# Selecting from crystals of space group P1 that contain phosphorus by density

Among 11 crystals of space group P1 that contain phosphorus, we look for a density of 4.792 g/cm³ within 0.050 g/cm³, computing each candidate with PBEsol in VASP 6.6.1.

The mean atomic mass is already known for every candidate. The table lists it:

| candidate | mean atomic mass (u) |
|---|---|
| Hg2GeSnAsP3 | 95 |
| Zn2Ge2SbAsP2 | 67 |
| BPO4 | 18 |
| Ga12BiSb2As3P6 | 71 |
| Zn2Sn2SbAsP2 | 78 |
| Nb4As3PO16 | 37 |
| Ga4InAs2P3 | 64 |
| AlGa3InBP6 | 46 |
| Cd2SiGeAs2P2 | 67 |
| Zn2Si2SbAsP2 | 56 |
| AlGaIn2P4 | 56 |

Among crystals of space group P1 that contain phosphorus, a higher mean atomic mass mostly goes with a higher density, according to earlier results. We use this to pick the next candidate.

1. We start with Cd2SiGeAs2P2. The calculation gives 4.866 g/cm³.
2. To lower the result, we pick Ga4InAs2P3, whose mean atomic mass is lower at 64 u. The calculation gives 4.792 g/cm³.

This crystal is the one the search looks for, and the search ends after two runs.